At which biaxial strain in the (0001) plane does Al2O3 (R-3) have a mean nearest-neighbour distance of 1.8226 Å, within 0.0030 Å? This is determined with PBE calculations in VASP. Runs are possible only at -4.5, -3, -1.5 and 0 %.

Run 1 is at 0 %: 1.8648 Å.
The value is too high. Since stretching a crystal usually moves its atoms apart, the next run uses −1.5 %, which gives 1.8479 Å.
Right direction, too short a step. At −3 % the result is 1.8318 Å.
The last two runs, joined by a straight line, meet the target at roughly −3.9 %. The next run is at −4.5 %: 1.8164 Å.
Look at −4.5 % and −3 %. No other setting lies between them. The target of 1.8226 Å falls between their results. But both results miss the tolerance. So the search ends with −4.5 % as the closest, at 1.8164 Å. Drawing a straight line between the two results gives about −3.9 %.